We search 12 crystals of space group Pm that contain tin for one with a minimum optical phonon frequency of 66 cm⁻¹ (to within 3 cm⁻¹), calculating candidates one by one with PET-OMAD-S in UPET. Earlier calculations provide the following bulk moduli for the candidates.

```
candidate    bulk modulus (GPa)
ZnIn2SnN4                132.75
SiGeSnN4                 161.59
Sn2Pb6TeSe7               47.40
In3Ag3SnSb                58.30
Si3Ge2SnN8               151.27
Si4GeSn2C5               145.85
Si5Ge6Sn                  70.45
GeSn2Pb                   39.85
Si5Sn3                    63.64
Sn6Te2Se3S                45.95
Cu2AgSn                  105.21
Cd3Pt3Sn2                 91.83
```

Among crystals of space group Pm that contain tin, a higher bulk modulus has mostly gone with a higher minimum optical phonon frequency in earlier results. We use this to pick candidates.

The first candidate is Si4GeSn2C5, with a minimum optical phonon frequency of 81 cm⁻¹. To bring the value down, the search moves to a lower bulk modulus and takes ZnIn2SnN4 (132.75 GPa), which gives 78 cm⁻¹. By a linear estimate the target lies at a bulk modulus of about 80.35 GPa. Si5Ge6Sn (70.45 GPa) is the nearest candidate left and gives 39 cm⁻¹. A straight line through the last two results puts the target at a bulk modulus of about 113.58 GPa. The closest remaining candidate is Cu2AgSn (105.21 GPa), which gives 65 cm⁻¹. The search ends here, since this crystal is the one that matches 66 cm⁻¹.